Matching a given formation energy among crystals of three elements

Calculations with PBE in VASP 6.6.1 are used to identify, among 13 crystals of three elements, a crystal with a formation energy of -0.2365 eV/atom, within 0.0400 eV/atom. Candidates are taken one at a time.

The table below lists the mean nearest-neighbour distance of each candidate as obtained in earlier calculations.

| candidate | structure | mean nearest-neighbour distance (Å) |
|---|---|---|
| Ni3Se2S | P3m1 | 2.26 |
| Ni2PdPt | R-3m | 2.63 |
| VTlO3 | R3m | 1.92 |
| MnCrB8 | P2/m | 1.79 |
| PdAsBr | P2_12_12_1 | 2.48 |
| InAuSe | P4/mmm | 2.80 |
| V2WC3 | I4/mmm | 2.06 |
| In2AuSb2 | P-3m1 | 3.16 |
| In8As7P | Pm | 2.65 |
| Fe2PtRu | P4/mmm | 2.59 |
| NbMoSi4 | Cmmm | 2.66 |
| SrLaCu10 | P6/mmm | 2.62 |
| TaNbN2 | P4/mmm | 2.21 |

The choice was guided by a trend found in earlier results for crystals of three elements: where the mean nearest-neighbour distance is larger, the formation energy is mostly higher as well.

Starting with Ni2PdPt, the calculated value is -0.0004 eV/atom. The value exceeds the target. The next candidate therefore has a smaller mean nearest-neighbour distance: PdAsBr, at 2.48 Å, which gives -0.1848 eV/atom. The result lies above the target, so Ni3Se2S, whose mean nearest-neighbour distance is smaller at 2.26 Å, is calculated next. It yields -0.2313 eV/atom. As the result lies within the tolerance, the search ended with this crystal.